**Adjusting strain along [001] under uniaxial stress to reach a target volume per atom in ZrO2 (P2_1/c)**

For ZrO2 (P2_1/c), we look for the strain along [001] under uniaxial stress that gives a volume per atom of 11.711 Å³ within 0.020 Å³. The volume per atom is calculated with MACE-MPA-0+D3(BJ), using MACE 0.3.16. The available settings are -4.5, -3, -1.5 and 0 %. Values between them cannot be run.

Starting at -3 %, the calculation gives 11.838 Å³.

The next run uses -4.5 % and gives 11.704 Å³. This choice follows from two facts: the value so far is too high, and stretching a crystal usually gives it more volume.

No further runs are needed, because this value is within the tolerance. In total, the search took two runs.